Among 9 crystals of space group I-4m2, we look for one whose formation energy comes to -1.842 eV/atom, allowing 0.070 eV/atom either way. We calculate the formation energy with AM05 in SIESTA 5.4.2, one crystal at a time.

For each candidate, the volume per atom is already known from earlier calculations. The table that follows lists them.

| candidate | volume per atom (Å³) |
|---|---|
| SnBi2Te2S2 | 29.30 |
| SnSb2Te2S2 | 27.84 |
| Ag2PdPbO4 | 13.43 |
| Hf4CN | 15.68 |
| ZnHg4Te5 | 34.65 |
| NbAlO4 | 11.54 |
| CuAg2Sn | 16.80 |
| LuSc2AlN4 | 11.12 |
| SnAs2Te2S2 | 24.88 |

Earlier results for crystals of space group I-4m2 show that those with a larger volume per atom mostly have a higher formation energy as well. We can use this to guide our choice among the candidates. We start with SnBi2Te2S2, whose formation energy comes out as -0.151 eV/atom. Since the value exceeds the target, the next candidate should have a smaller volume per atom. The calculation for Hf4CN, whose volume per atom is 15.68 Å³, gives -1.055 eV/atom. To bring the value down, a crystal with a smaller volume per atom is needed. LuSc2AlN4, with a volume per atom of 11.12 Å³, gives -1.820 eV/atom. This matches the target of -1.842 eV/atom, so this crystal is the one we were looking for. The search took three runs.